I look among 9 crystals that contain scandium for one with a formation energy of -0.4263 eV/atom, to within 0.0900 eV/atom. Each candidate is calculated in turn with r2SCAN in the unnamed plane-wave code.

Earlier calculations give the following mean nearest-neighbour distance for the candidates:

```
candidate             mean nearest-neighbour distance (Å)
ScInS2 (P6_3/mmc)                                   2.731
ScTaPb2O6 (P2_1/c)                                  2.119
ScAl (CsCl type)                                    2.918
ScInN2 (Cm)                                         2.115
Sc2GaInO6 (P-6m2)                                   2.030
Sc8P3I3 (C2/m)                                      2.693
Sc2AlInO6 (P-6m2)                                   1.998
ScGaN2 (R-3m)                                       2.166
Sc2Ga4FeGe2 (I4/mmm)                                2.557
```

My choice follows earlier results for crystals that contain scandium, in which a larger mean nearest-neighbour distance mostly came with a higher formation energy.

The first crystal I calculate is Sc8P3I3, with a formation energy of -0.9605 eV/atom. The result is too low. Next is ScAl, with a mean nearest-neighbour distance of 2.918 Å, which is larger. It gives -0.4936 eV/atom. This is the crystal I was looking for, and the search ends after two runs.